**Identifying a crystal of specified effective hole mass among crystals that contain sulfur**

This search examines 11 crystals that contain sulfur for an effective hole mass of 0.77 mₑ, with a tolerance of 0.03 mₑ. Each candidate is calculated individually with r2SCAN+rVV10, using VASP. Earlier calculations provide the band gap for every candidate, as given in the following table.

```
candidate           band gap (eV)
WMoSe2S2 (Pm)                 1.0
Na2S3 (Cmc2_1)                1.5
ZrHfSeS3 (P3m1)               0.8
Pb4As2Te2S5 (R-3m)            0.4
MgSnP2S6 (C2)                 1.8
Sn4TeSe2S (Pm)                0.7
Mo4TeS7 (R3m)                 1.0
In2Ge2S5 (P-3m1)              0.5
Sn2SeS (Pmc2_1)               0.7
MgSn5S6 (P4mm)                0.4
Pb2SeS (P4mm)                 0.5
```

In earlier results for crystals that contain sulfur, the crystals with a larger band gap mostly also have a larger effective hole mass. The search makes use of this. The first calculation, for ZrHfSeS3, gives 0.33 mₑ. As the result falls short of the target, the next candidate should have a larger band gap. Na2S3, at 1.5 eV, is chosen and yields 1.67 mₑ. This is too high, so a crystal with a smaller band gap is taken next. The choice is WMoSe2S2, with a band gap of 1.0 eV, and it gives 0.79 mₑ. Accordingly, this is the crystal sought, and the search is concluded.